# Searching crystals that contain oxygen for a target band gap

Goal: find which of 10 crystals that contain oxygen comes to a band gap of 4.54 eV, within 0.10 eV. I ran HSE06+D3(BJ) in VASP, one candidate after another. Before these calculations, the structures had been relaxed with PBEsol. The table below lists the mean atomic mass of each candidate, which was already known.

```
candidate           mean atomic mass (u)
SiGeO4 (I4_1md)                     27.5
La2AlGaO6 (P4/mmm)                  47.1
MgAl2O4 (spinel)                    20.3
SiO2 (rutile)                       20.0
ZnAl2O4 (spinel)                    26.2
BAsO4 (I-4)                         25.0
K3BiO3 (P2_13)                      53.5
SiO2 (C222_1)                       20.0
SnPb3O8 (Immm)                      72.4
MgZnAl4O8 (F-43m)                   23.3
```

I chose the next candidate using a trend from earlier results for crystals that contain oxygen: where the mean atomic mass is higher, the band gap is mostly smaller.

The search starts at BAsO4, whose band gap is 6.39 eV. Above the target, so I went to a higher mean atomic mass. La2AlGaO6 (47.1 u) gives 4.82 eV. A straight line through the last two results puts the target at a mean atomic mass of about 51.0 u. The nearest candidate left is K3BiO3 (53.5 u), and it gives 4.48 eV. That is close enough to 4.54 eV, so the search ends with this crystal.